Finding the pressure that gives Cd3Ni4Ge3 (P2/m) a chosen lattice parameter c

Which pressure gives Cd3Ni4Ge3 (P2/m) a lattice parameter c of 7.124 Å, within 0.020 Å? Runs with PBEsol in VASP settle it. The available settings are 0, 5, 10, 15 and 20 GPa, and no others can be run.

The search starts at 0 GPa, with a result of 7.450 Å.

The value so far is too high. Since pressure usually shortens the lattice parameters, the next setting is 10 GPa. It gives 7.248 Å.

The last two results, joined by a straight line, hit the target at about 16.1 GPa. A run at 15 GPa, the nearest setting, gives 7.174 Å.

A linear estimate from the last two runs puts the target near 18.4 GPa. The closest setting, 20 GPa, gives 7.111 Å.

That result is close enough to 7.124 Å. The search stops after four runs.